**A target formation energy among crystals that contain magnesium**

This section searches 11 crystals that contain magnesium for one with a formation energy of −1.632 eV/atom, to within 0.090 eV/atom. Candidates are calculated one at a time with mBEEF in VASP.

The following table collects the volume per atom of every candidate, taken from earlier calculations.

| candidate | volume per atom (Å³) |
|---|---|
| MgPb2S3 (P-3m1) | 23.5 |
| La2MgHfO6 (R3) | 13.0 |
| MgCu2SiS4 (I-42m) | 18.7 |
| Mg2Sc6N (Fm-3m) | 21.2 |
| MgCd2Te3 (Pm) | 34.8 |
| Mg3FeO4 (Pm-3m) | 9.4 |
| MgZnSi2Sb2As2 (C2) | 25.5 |
| MgSiSbAs (I2_12_12_1) | 26.5 |
| MgFe3O4 (Pm-3m) | 9.7 |
| MgZnS2 (I-42d) | 21.4 |
| Mg2Sc6C (Fm-3m) | 22.1 |

Earlier results suggest a useful rule for crystals that contain magnesium: where the volume per atom is larger, the formation energy is mostly higher as well. The search followed this rule in choosing candidates.

Starting with MgSiSbAs, the calculated formation energy is −0.225 eV/atom. This is too high, so a crystal with a smaller volume per atom is tried next: MgCu2SiS4, whose volume per atom is 18.7 Å³. It gives −0.806 eV/atom. As this is above the target, the next candidate is MgFe3O4, whose volume per atom of 9.7 Å³ is smaller. Its calculation yields −1.614 eV/atom. Since this lies within the tolerance, the crystal in question is the one sought, and the search stops after three runs.